Calculations with r2SCAN in VASP 6.6.1 determine at which share of As replaced by P the transverse speed of sound of In2CdSnAs4 (I-42m) reaches 2.584 km/s within 0.020 km/s. Computations were restricted to 0, 25, 50, 75 and 100 %.

At 0 %, the first run yields 2.213 km/s. The first run used an extreme setting and gave a value below the target, so only settings on one side remain. The next is 50 %, which gives 2.415 km/s.

From a straight line through the last two results, the target lies at about 92 %. We run at 100 %, the nearest setting available, and obtain 2.649 km/s. A linear estimate from the last two runs puts the target at about 86 %. The nearest setting available is 75 %, which gives 2.529 km/s. The target of 2.584 km/s falls between the results for 75 % and 100 %, two adjacent settings, and no available setting reaches it within tolerance. The closest run is 75 %, giving 2.529 km/s. Straight-line interpolation puts the target at roughly 86 %.